# Finding the share of Pb replaced by Ba that gives PbF2 (fluorite) the wanted lattice parameter a

Let's find which share of Pb replaced by Ba brings the lattice parameter a of PbF2 (fluorite) to 6.133 Å, within 0.010 Å. The calculations use PET-OMAD-S in UPET 0.3.1. Runs exist for 0, 25, 50, 75 and 100 %. Those are the only settings we can pick from.

So first we try 0 %. That gives 5.899 Å. So the opening run was at the edge of the range, and it gave too low a value. There is no room to go further out, which means every remaining candidate is on one side. We take 25 % next and get 5.966 Å. The last step helped but didn't get us there, so we push on to 50 %, which gives 6.025 Å. If we draw a straight line through the last two runs, it reaches the target at about 96 %. The nearest setting we can use is 100 %, and that gives 6.157 Å. The runs at 50 % and 100 % lie on either side of the target. A setting in between, 75 %, gives 6.098 Å. The search ends without a match. Settings 75 % and 100 % are neighbours, and the target of 6.133 Å lies between their results, but neither result is within the tolerance. The closer of the two is 100 %, at 6.157 Å. Drawing a straight line between the two results, the target would be reached at about 90 %.